The density of SnPbTeSe (P4/mmm) is to be brought to 6.764 g/cm³, within 0.020 g/cm³, by adjusting the biaxial strain in the (001) plane. Each setting is calculated with WC using SIESTA. Calculations are available only at the following settings: 0, +1.2, +2.4 and +3.6 %.

The first run, at 0 %, gives 7.234 g/cm³.

It is known that stretching a crystal usually lowers its density. With the current value too high, the next run therefore uses +1.2 % and returns 7.074 g/cm³.

A straight line through the last two runs reaches the target at about +3.5 %. The nearest available setting is +3.6 %, which gives 6.772 g/cm³.

As this falls within the tolerance, the search is complete.